Finding the biaxial strain in the (001) plane that gives Cs2SnI4BrCl (I4mm) the wanted density

The question for this entry: at which biaxial strain in the (001) plane does the density of Cs2SnI4BrCl (I4mm) reach 4.23 g/cm³, within 0.01 g/cm³? We answer it with r2SCAN calculations in VASP. Only -1.5, 0, +1.5 and +3 % are available as settings for a run.

We start at 0 % and get 4.35 g/cm³. The value so far is too high. Since stretching a crystal usually lowers its density, the next setting to try is +1.5 %, which gives 4.28 g/cm³. The linear estimate from the two latest results is about +2.6 %. At +3 %, the nearest available setting, the result is 4.23 g/cm³. That is close enough to 4.23 g/cm³ to count, so the search ends after three runs.